## A search of crystals that contain lead by minimum direct gap

The question is which of 11 crystals that contain lead has a minimum direct gap of 1.443 eV, within 0.100 eV. I calculated the minimum direct gap for one candidate at a time, with r2SCAN in GPAW.

The formation energy of every candidate is already known from earlier calculations. I have listed them below.

```
candidate          formation energy (eV/atom)
GePb3S4 (P4/mmm)                      -0.5063
Al2SnPbO6 (R32)                       -2.1603
NbPb2SbO6 (Pmm2)                      -1.7552
PbZrO3 (Pnma)                         -2.7117
HgPb3Se2S2 (Cm)                       -0.4576
HgPbS2 (R3m)                          -0.3866
MgPbSe2 (R-3m)                        -1.0233
HfPbSO2 (P4/mmm)                      -2.1833
Hf2SnPbO6 (Amm2)                      -2.7037
MgPbSe2 (I4/mcm)                      -0.9140
HfTi2Pb3S9 (Cmmm)                     -1.0481
```

Among crystals that contain lead, a higher formation energy mostly goes with a smaller minimum direct gap. That is what earlier results show. It guided my choice here.

Hf2SnPbO6 came first. Its minimum direct gap is 2.818 eV.

Too high, so I picked HfTi2Pb3S9, whose formation energy is higher at -1.0481 eV/atom. Its result is 0.576 eV.

A straight line through the last two results puts the target at a formation energy of about -1.6883 eV/atom. NbPb2SbO6 comes nearest among those left, at -1.7552 eV/atom. It gives 1.427 eV.

That settles it, after three runs in total.